Which of 8 crystals of space group P-3m1 has a mean nearest-neighbour distance of 2.31 Å, within 0.02 Å? The mean nearest-neighbour distance is calculated with MACE-MPA-0 in MACE, one candidate at a time.

Below, each candidate is listed with its mean atomic mass, which is known beforehand.

```
candidate   mean atomic mass (u)
YAl2BiO6                      45
TiNb2N3                       46
SrHfAl2O6                     42
Hf2Nb                        150
Ba3Ta2ZnO9                    66
TiNbN2                        42
Ce2ZrO6                       52
Cs2SiPbO4                     71
```

The choice is guided by earlier results for crystals of space group P-3m1, in which a higher mean atomic mass mostly comes with a larger mean nearest-neighbour distance.

The search starts with YAl2BiO6, which gives 1.96 Å.

The value falls short of the target, which points to a crystal with a higher mean atomic mass. Cs2SiPbO4 has 71 u, and its calculation gives 2.45 Å.

A linear estimate based on the last two results points to a mean atomic mass of about 64 u. We take Ba3Ta2ZnO9, whose mean atomic mass of 66 u is closest among those left, and get 2.19 Å.

To summarize the outcome: the wanted crystal should have a mean atomic mass between 66 u and 71 u, judging by the results and by the rule used throughout. None of the untried candidates lies there, so the search stops without a match. For reference, the closest value is 2.19 Å, found for Ba3Ta2ZnO9.